Searching films with (100) faces for a chosen minimum direct gap

Which of 14 films with (100) faces has a minimum direct gap of 1.10 eV, within 0.10 eV? The minimum direct gap is calculated for one candidate at a time with PBEsol in the unnamed plane-wave code. Earlier calculations give the mean nearest-neighbour distance of each candidate, as listed below.

```
candidate        crystal structure    film  mean nearest-neighbour distance (Å)
K5Ba2Sb3(100)               I4/mmm  11.6 Å                                 3.47
Cd6TeS5(100)                    C2   6.3 Å                                 2.49
HfSnO4(100)                   Cmmm   6.8 Å                                 2.00
AlAgHg2S4(100)               I-42m  14.4 Å                                 2.33
GeSn4Te5(100)                   I4  19.7 Å                                 2.93
Sr2ZrHfO6(100)                I4/m  11.5 Å                                 2.11
Mg2CdSeS2(100)              Cmc2_1  18.5 Å                                 2.45
Zn5TeSe4(100)                I-4m2   4.1 Å                                 2.38
PbClF(100)                  P4/nmm   4.1 Å                                 2.47
Mg2SbN3(100)                Cmc2_1  10.3 Å                                 2.00
KAgTe(100)                  P4/nmm  11.8 Å                                 2.96
Sr2MgSb2(100)               Cmc2_1   4.7 Å                                 2.94
Ga3As2P(100)                  Imm2   3.9 Å                                 2.34
Ag2HgSiTe4(100)              I-42m   6.3 Å                                 2.56
```

The choice is guided by earlier results for films with (100) faces. In these, the crystals with a larger mean nearest-neighbour distance mostly have a smaller minimum direct gap.

Starting with Zn5TeSe4(100), we obtain 2.01 eV. To lower the result, we choose a larger mean nearest-neighbour distance. The candidate Ag2HgSiTe4(100) (2.56 Å) gives 1.03 eV. The value is within the tolerance. This crystal is therefore the one sought, and the search ends after two runs.